Search over biaxial strain in the (0001) plane for a target band gap in ZrSiC2 (R3m)

Sought here is the biaxial strain in the (0001) plane that gives ZrSiC2 (R3m) a band gap of 2.51 eV within 0.01 eV. The values come from PBE0 in Quantum ESPRESSO 7.5. Structures used here were relaxed beforehand with PBE. Sampling is restricted to 0, +1.5, +3 and +4.5 %, with nothing in between.

With 0 % as the starting point, the value is 2.42 eV. Too low: that was the outcome of the first run, made at the end of the available range. With the search now confined to one side, +3 % is tried next and gives 2.61 eV. From the last two results, a straight line suggests roughly +1.4 %. The nearest choice is +1.5 %, which gives 2.51 eV. This falls within the tolerance, so the search for 2.51 eV ends with three runs.